We want to find, among 14 crystals that contain sodium, one with a minimum direct gap of 4.7 eV give or take 0.2 eV. Each candidate is calculated in turn using the unnamed code with r2SCAN. The table below lists the mean atomic mass of each candidate, which is already known.

| candidate | structure | mean atomic mass (u) |
|---|---|---|
| NaMgBi | P4/nmm | 85.42 |
| Na2PtO2 | Immm | 54.61 |
| NaBiTe2 | R-3m | 121.79 |
| NaMgBO3 | C2/c | 17.68 |
| KNaNb2O6 | R3m | 34.39 |
| NaLiGa2Se4 | C222_1 | 60.66 |
| NaBiO3 | R3c | 55.99 |
| CsNaTe | P4/nmm | 94.50 |
| Na2HfZnO4 | C2/m | 44.23 |
| Na2HCl | R-3m | 20.61 |
| NaZnP | P4/nmm | 39.78 |
| Na2In3AgS6 | C2/m | 57.56 |
| NaLiI6O16 | P-4 | 43.64 |
| NaAu7O4 | C2/m | 122.15 |

For crystals that contain sodium, earlier calculations suggest that as mean atomic mass rises, minimum direct gap tends to fall. The choice of the next candidate follows this trend.

1. First up is Na2PtO2. The calculation gives a minimum direct gap of 2.3 eV.
2. Since we fell short, the next choice is NaMgBO3, with a lower mean atomic mass of 17.68 u. Its result is 4.6 eV.

That matches 4.7 eV within the tolerance, so this crystal is the one, found after two runs.